## Finding a target gap between filled and empty levels among nitrogen-doped crystals

This search goes through 13 nitrogen-doped crystals to find a gap between filled and empty levels of 0.336 eV, within 0.050 eV. We calculate the gap between filled and empty levels with PBE in the unnamed code for one crystal at a time. The following table collects the change in volume per atom of the candidates, as earlier calculations give it.

```
candidate,crystal structure,defect,change in volume (%)
SrWO4,I4_1/a,"N-doped, cell of 24 atoms",0.690
ScInSiGeO7,P1,"N-doped, cell of 33 atoms",0.881
Na2MgC2O6,R-3,"N-doped, cell of 44 atoms",0.708
Al2S3,Cc,"N-doped, cell of 30 atoms",-1.383
BaSr2MgGe2O8,P-3m1,"N-doped, cell of 28 atoms",0.532
Li2PdO2,Immm,"N-doped, cell of 45 atoms",0.480
LaYGeO5,Pc,"N-doped, cell of 32 atoms",1.237
Mg4ZnHgSe2S4,Cm,"N-doped, cell of 24 atoms",-4.717
SiC,P6_3mc,"N-doped, cell of 32 atoms",-0.492
Ga3As2P,Cm,"N-doped, cell of 36 atoms",-2.842
ScAlIn2O6,P-6m2,"N-doped, cell of 30 atoms",0.544
Lu2TaNbO8,P2,"N-doped, cell of 24 atoms",0.038
Si3GeO8,P2/m,"N-doped, cell of 48 atoms",0.429
```

The choice follows a trend from earlier results for nitrogen-doped crystals: those with a larger change in volume per atom mostly have a larger gap between filled and empty levels.

For N-doped ScInSiGeO7, the first candidate, the calculated gap between filled and empty levels is 1.189 eV. This is too high, so the next candidate has a smaller change in volume per atom: N-doped Al2S3, with −1.383 %. It gives 0.343 eV. So the search ends here, with the crystal it looks for.